Al2In2P3N (Pmm2): finding the strain along [010] under uniaxial stress that gives the wanted maximum zone-centre phonon frequency without LO shift

For Al2In2P3N (Pmm2), at which strain along [010] under uniaxial stress does the maximum zone-centre phonon frequency without LO shift come to 611 cm⁻¹ within 1 cm⁻¹? This is settled by PET-OMAD-S calculations in UPET. Worth bearing in mind that runs are limited to -3, -1.5, 0, +1.5 and +3 %.

The first run, at 0 %, gives 627 cm⁻¹.
The value is above the target. With only one point the direction is unknown, so we try +3 %, which gives 612 cm⁻¹.
Inside the tolerance, so no further runs are needed. Two runs in all.